This search looks for the shear strain between [1-100] and [0001] that brings the mean nearest-neighbour distance of CdCl2 (R-3m) to 2.674 Å (tolerance 0.001 Å). Calculations use optB88-vdW in CP2K. The available settings are limited to 0, +1.5, +3 and +4.5 %, and the answer must be sought among these.

The first run, at +4.5 %, gives 2.666 Å. First run was at the edge of the available settings, and the value fell short. That leaves only settings on one side to try. Running +3 % next: 2.668 Å.

Still not there, though the direction is right. At +1.5 % we get 2.671 Å. The linear estimate says about 0.0 %. We ran the nearest available setting, 0 %, and got 2.674 Å. That matches 2.674 Å within the tolerance. Search finished.